We look for the biaxial strain in the (10-10) plane at which La5Sn3 (P6_3/mcm) has a volume per atom of 33.58 Å³, within 0.06 Å³, and run PBEsol calculations in VASP 6.6.1 to find it. For this question, the data set offers runs at 0, +1, +2 and +3 % and nowhere else.

The search begins at 0 %, which gives 32.80 Å³.

Because the value is too low and stretching a crystal usually gives it more volume, the search chooses +1 % next. That run returns 33.21 Å³.

A straight line through the last two runs reaches the target at about +1.9 %. The nearest available setting is +2 %, which gives 33.62 Å³.

This value falls within the tolerance of the target, so the search ends here after three runs.